# Control of minimum optical phonon frequency in AcN (wurtzite) by biaxial strain in the (0001) plane

We determine, with PBEsol calculations in VASP, the biaxial strain in the (0001) plane that brings the minimum optical phonon frequency of AcN (wurtzite) to 66.40 cm⁻¹ within 0.40 cm⁻¹. Calculations are available only at -0.75, 0, +0.75 and +1.5 %.

The search begins at +0.75 %, with a result of 63.68 cm⁻¹. The result is too low. With only one point the direction is unknown, so the next run is at +1.5 %, giving 66.37 cm⁻¹. The target value 66.40 cm⁻¹ is reached within the tolerance, which ends the search.